This section locates, by PBEsol calculations in Quantum ESPRESSO, the share of Na replaced by Cs for which the Debye temperature of NaI (rock salt) equals 128.41 K within 3.00 K. Calculations are available only at 0, 25, 75 and 100 %.

Starting at 0 %, we obtain 160.70 K. Because the first run, at the end of the range, produced a value above the target, the search continued on the only side left. The run at 25 % gave 127.61 K. The target of 128.41 K is thus met within the tolerance, and the search stops here.